A search over the thickness of a hydrogen-capped film with (111) faces for a desired minimum direct gap in Si (diamond)

This section seeks the thickness of a hydrogen-capped film with (111) faces for which Si (diamond) attains a minimum direct gap of 1.95 eV, allowing a deviation of 0.02 eV. The minimum direct gap is calculated with PW91 using VASP. Runs were possible at 6.3, 9.4, 12.6 and 15.7 Å only, and the discussion below is confined to these settings.

At 12.6 Å, the initial calculation yields a value of 1.68 eV.
This value is below the target, and a single run does not reveal in which direction the setting should change. A second calculation is therefore made at 6.3 Å, giving 1.96 eV.
With this result, the target of 1.95 eV is met within the tolerance, and the search concludes after two runs.